This memo sets out a search for the share of Cu replaced by Mn giving Cu2AgPt (Pmm2) a distance to the site's neighbours of 2.716 Å within 0.002 Å, using r2SCAN calculations in VASP. For this study, calculations are possible at 0, 6.25, 12.5 and 25 % and at no other setting.

At 12.5 % the result is 2.709 Å. Too low, and the direction is not yet known, so a second point was taken at 0 %, giving 2.678 Å. The last step went the wrong way, so the next run was at 25 %, on the other side. It gives 2.717 Å. The result is within tolerance of the target of 2.716 Å, and the search closes here.